To locate the pressure that brings the mean nearest-neighbour distance of CsI (CsCl type) to 3.715 Å (tolerance 0.010 Å), we carried out a series of r2SCAN calculations with GPAW. Calculations are available only at the following settings: 0, 1.5, 3 and 4.5 GPa.

At 0 GPa, the calculation gives 3.995 Å.

It is known that pressure usually brings the atoms closer together. As the value so far was too high, the search moved to 3 GPa, where the result was 3.785 Å.

The straight line through the last two points meets the target at roughly 4.0 GPa. We therefore ran 4.5 GPa, the nearest available setting, and obtained 3.721 Å.

This agrees with the target of 3.715 Å within the tolerance, and the search ends after three runs.